We seek the biaxial strain in the (0001) plane at which the volume per atom of Na6S5O (P31m) equals 20.586 Å³ to within 0.030 Å³. The calculations use PBEsol as implemented in the unnamed plane-wave code. Runs are limited to -1.5, -1, -0.5 and 0 %, and no intermediate settings are available.

Starting at 0 %, we obtain 20.748 Å³.

So far the value is too high. It is known that stretching a crystal usually gives it more volume. The search therefore moves to -1 %, which gives 20.407 Å³.

A straight line through the last two runs reaches the target at about -0.48 %. The nearest available setting is -0.5 %, which gives 20.576 Å³.

This agrees with the target of 20.586 Å³ within the tolerance, and the search ends after three runs.